To find the strain along [010] under uniaxial stress that brings the volume per atom of PbZrO3 (Amm2) to 14.51 Å³ (tolerance 0.01 Å³), we ran a series of PBEsol calculations in VASP 6.6.1. Only the settings -1.5, -0.75, 0, +0.75 and +1.5 % are accessible in the present set of runs.

At 0 %, the initial calculation yields 14.48 Å³.
At this stage the result was too low. It is known that stretching a crystal usually gives it more volume, so +0.75 % was chosen next, giving 14.51 Å³.
No further settings were tried, as this value falls within the tolerance. The search thus required two runs.